## Screening the effective hole mass of crystals that contain selenium

Which of 12 crystals that contain selenium reaches an effective hole mass of 0.563 mₑ, to within 0.030 mₑ? Candidates are calculated in turn with PBE+D3(BJ) in CP2K. Earlier calculations provide the band gap of all candidates, as summarized below.

```json
[
  {"candidate": "GeSbSe", "structure": "Pnna", "band gap (eV)": 0.8},
  {"candidate": "Bi4Sb4TeSe5S6", "structure": "Pm", "band gap (eV)": 0.3},
  {"candidate": "Sr2SeO", "structure": "R-3m", "band gap (eV)": 1.9},
  {"candidate": "Cd6Te3Se2S", "structure": "Cm", "band gap (eV)": 0.5},
  {"candidate": "Sn5Se2S8", "structure": "P3m1", "band gap (eV)": 0.7},
  {"candidate": "SrSeS", "structure": "Cc", "band gap (eV)": 0.8},
  {"candidate": "Sn3Se2S4", "structure": "P3m1", "band gap (eV)": 0.8},
  {"candidate": "CdPbTeSe", "structure": "Pmm2", "band gap (eV)": 0.4},
  {"candidate": "AgBiTeSe", "structure": "R3m", "band gap (eV)": 0.5},
  {"candidate": "Ca6SeSO4", "structure": "P-3m1", "band gap (eV)": 1.2},
  {"candidate": "Zn4Te2SeS", "structure": "Pm", "band gap (eV)": 0.3},
  {"candidate": "Li3PSe2S2", "structure": "Fmm2", "band gap (eV)": 2.2}
]
```

The choice is guided by earlier results for crystals that contain selenium: in these, a larger band gap mostly comes with a larger effective hole mass.

Cd6Te3Se2S comes first and gives 0.165 mₑ. Since the result falls short of the target, the next choice is Ca6SeSO4, whose band gap of 1.2 eV is larger. It yields 0.576 mₑ. With this result the crystal sought is found, and no further candidates are examined.